Goal: find the biaxial strain in the (0001) plane at which the volume per atom of K6ZnSe4 (P6_3mc) reaches 31.927 Å³, within 0.050 Å³. Calculations with r2SCAN in VASP are used to answer this. Of all possible settings, only -1.5, -0.75, 0, +0.75 and +1.5 % can be used in a run.

A first run is made at 0 % and gives 32.300 Å³.

Current result is too high, and stretching a crystal usually gives it more volume. That points to -0.75 %, which comes out at 32.069 Å³.

Drawing a straight line through the two latest results puts the target at about -1.21 %, so -1.5 % is used as the nearest available setting. Result: 31.836 Å³.

Neither -1.5 % nor -0.75 % comes within tolerance of the target, although the two neighbours bracket 31.927 Å³. Of the two, -1.5 % is closer, at 31.836 Å³. By linear interpolation the target would sit at about -1.21 %.

Every run mentioned above appears in the table below, in run order.

```
strain (%)  volume per atom (Å³)
0                         32.300
-0.75                     32.069
-1.5                      31.836
```